Which pressure gives LaAgO3 (cubic perovskite) a lattice parameter a of 4.0199 Å, within 0.0050 Å? Runs with rSCAN in VASP 6.6.1 are carried out until this is settled. Runs are available at 0, 5, 10 and 15 GPa and at no other settings.

A first calculation is made at 0 GPa. The result is 4.0549 Å. The value obtained so far is too high. Since pressure usually shortens the lattice parameters, the next run uses 10 GPa, which gives 3.9842 Å. According to a straight line through the last two points, the target lies at roughly 5.0 GPa. At 5 GPa, the nearest available setting, the value is 4.0172 Å. Since this is within the tolerance, the search is complete.